The task is to find, among 14 films that contain gallium, a crystal whose ionisation energy is 6.689 eV, allowing a deviation of 0.050 eV. We calculate the candidates one after another with r2SCAN in VASP. Before we begin, it is helpful to see the band gap of each candidate. The values in the table come from earlier calculations.

| candidate | crystal structure | film | band gap (eV) |
|---|---|---|---|
| GaBP2(11-20) | R3m | 7.1 Å | 1.031 |
| Al2GaB3N6(10-10) | P31m | 12.8 Å | 2.958 |
| Ga2InSbAs2(100) | Imm2 | 4.2 Å | 1.544 |
| GaIn3Te4(100) | I-42m | 12.4 Å | 0.496 |
| AlGa3InP5(11-20) | R3m | 7.8 Å | 1.602 |
| Al2GaInSbAs3(010) | Cm | 10.4 Å | 1.085 |
| AlGa4P5(100) | Imm2 | 3.9 Å | 2.306 |
| Sc2GaN3(100) | Cmc2_1 | 10.7 Å | 1.380 |
| Ga2InP3(10-10) | P6_3mc | 3.4 Å | 2.267 |
| Al2GaInN4(100) | I-4 | 9.0 Å | 0.725 |
| GaP(110) | zinc blende | 13.6 Å | 1.239 |
| Ga3Sb2As(100) | I-4m2 | 8.5 Å | 0.689 |
| LuGaO3(11-20) | R3c | 8.1 Å | 3.077 |
| GaIn2SbAs2(010) | Imm2 | 19.3 Å | 0.641 |

Within films that contain gallium, earlier results show that the ionisation energy is mostly higher when the band gap is larger. This observation guides the choice that follows.

To begin with, we calculate Al2GaInN4(100) and find an ionisation energy of 5.053 eV. Because this is too low, the next run is for AlGa4P5(100), a crystal with a larger band gap (2.306 eV). It yields 5.935 eV. Since the value is too low, the next candidate should have a larger band gap. We take LuGaO3(11-20) (3.077 eV) and find 6.661 eV. The result for LuGaO3(11-20), 6.661 eV, is close enough to the target of 6.689 eV. In total, three runs were needed.